The search covers 10 crystals of four elements, with a target volume per atom of 14.6 Å³ and a tolerance of 0.1 Å³. The volume per atom of one candidate at a time is calculated with CHGNet 0.3.0 in the chgnet package.

Each candidate is listed below with its mean atomic mass, which is already known.

| candidate | structure | mean atomic mass (u) |
|---|---|---|
| Sc2NiSnO6 | P-6m2 | 36.3 |
| TaNbV2O8 | P-4m2 | 42.0 |
| Ti4ZnPbN2 | P-6m2 | 61.5 |
| CsGaRu2O6 | P4/mmm | 50.1 |
| MnCr4FeB4 | P4/m | 36.2 |
| LuNbPb2O6 | P4/mmm | 77.8 |
| SrCrInO4 | I4mm | 45.5 |
| CaSnB2O6 | R-3 | 27.6 |
| Ca2Zn2SeS3 | P3m1 | 48.3 |
| HfNbCN | R3m | 74.4 |

Among crystals of four elements, those with a higher mean atomic mass have mostly had a larger volume per atom in earlier results, and the search uses this as a guide. The calculation for Ti4ZnPbN2, chosen first, gives a volume per atom of 14.4 Å³. Since the value falls short of the target, a crystal with a higher mean atomic mass is chosen next. This is HfNbCN, at 74.4 u, which gives 11.7 Å³. Contrary to expectation, HfNbCN gave a result further from the target, so the mean atomic mass is not the sole determinant. The search proceeds. With the result too low, the search turns to a higher mean atomic mass. LuNbPb2O6, with 77.8 u, gives 14.7 Å³. This matches the target within the tolerance, so this crystal is the one sought.